It was to be found at which pressure the lattice parameter a of HfSi (NiAs type) comes to 3.7162 Å, within 0.0040 Å. For this, calculations were run with PBE in VASP 6.6.1. The answer has to be looked for among 0, 1.5, 3, 4.5 and 6 GPa, since runs are possible at these settings only.

The search was started at 0 GPa, where 3.7377 Å was obtained. So far the value is too high. The next setting, 3 GPa, was picked on the side indicated by the fact that pressure usually shortens the lattice parameters, and it gave 3.6929 Å. From a straight line through the last two runs, the target is expected at about 1.4 GPa. The closest available setting is 1.5 GPa, and it gave 3.7148 Å. This lies within the tolerance, and the search was stopped after three runs.